Among 10 crystals of space group P6_3/mmc that contain oxygen, which one has a net spin moment per atom equal to 0.562 μB, to within 0.040 μB? We answer this by calculating the net spin moment per atom of candidates in turn, using PBEsol in VASP 6.6.1.

For each candidate the volume per atom has been calculated before, and the values are listed in the table.

| candidate | volume per atom (Å³) |
|---|---|
| NaSmO2 | 17.8 |
| NiAuO2 | 11.2 |
| BaCoO3 | 12.9 |
| MnSbO3 | 12.7 |
| Ba2Mn2As2O | 23.4 |
| InFeO3 | 11.2 |
| VCuO2 | 9.9 |
| BaCuO3 | 13.4 |
| SmAgO2 | 17.1 |
| BaMnO3 | 13.5 |

Earlier results for crystals of space group P6_3/mmc that contain oxygen show that those with a larger volume per atom mostly have a larger net spin moment per atom. We use this to guide the choice.

1. The search opens with SmAgO2, which gives 1.250 μB.
2. Too high, so a smaller volume per atom is wanted. We take InFeO3 (11.2 Å³), which yields 0.548 μB.

This crystal is therefore the one we wanted, found after two runs.